We seek the biaxial strain in the (10-10) plane at which Cd (hcp) has a volume per atom of 21.51 Å³. A deviation of 0.05 Å³ is accepted. The volume per atom is calculated with r2SCAN, using the unnamed code. Runs are possible at -1.5, -0.75, 0, +0.75 and +1.5 %, and at no other setting.

A first calculation at 0 % yields 21.76 Å³.

So far the result is too high. It is known that stretching a crystal usually gives it more volume. The search therefore moves to -0.75 %. The value there is 21.54 Å³.

This lies within the tolerance of the target, so the search ends.